At which biaxial strain in the (100) plane does Pt4SiGe3 (Pm) reach an in-plane stress of −1.1 GPa, within 0.2 GPa? PBEsol calculations in VASP answer this. Only the settings -1, -0.5, +0.5 and +1 % are available for runs.

First, at +1 %, the result is 2.2 GPa. Value too high. Since more stretching needs more tensile stress, next: +0.5 %, giving 1.1 GPa.

A straight line through the last two runs reaches the target near −0.50 %. The nearest available setting, −0.5 %, gives −1.1 GPa. This matches −1.1 GPa within the tolerance. The search ends after three runs.